We look for a crystal among 11 crystals that contain platinum with a mean nearest-neighbour distance of 2.603 Å. A deviation of up to 0.010 Å is accepted. Each candidate is calculated separately with VASP 6.6.1 at the PBEsol level.

Each candidate comes with a known mean atomic mass, shown here.

```
candidate    structure  mean atomic mass (u)
Fe6CoPt           Amm2                  73.6
Al2CuPt         P4/mmm                  78.1
Fe3Co2Pt        P4/mmm                  80.1
PtSnS4            Imma                  73.7
MnAgPtPb         P-43m                 141.3
Cu6AuPt          Fm-3m                  96.7
Ni2PdPt           Cmmm                 104.7
CaCu4Pt          P-6m2                  81.6
Pt2WMo          P4/mmm                 167.5
Fe2Ni3Pd2Pt       Pmm2                  87.0
MnFe2Ni4Pt        Pmm2                  74.6
```

Earlier results for crystals that contain platinum show a trend. Those with a higher mean atomic mass mostly have a larger mean nearest-neighbour distance. We use this to guide the choice.

1. We start with Pt2WMo. The result is 2.708 Å.
2. Too high. We move to a lower mean atomic mass and try Ni2PdPt (104.7 u). The result is 2.596 Å.

The result is close enough to the target. So this crystal is the one we wanted.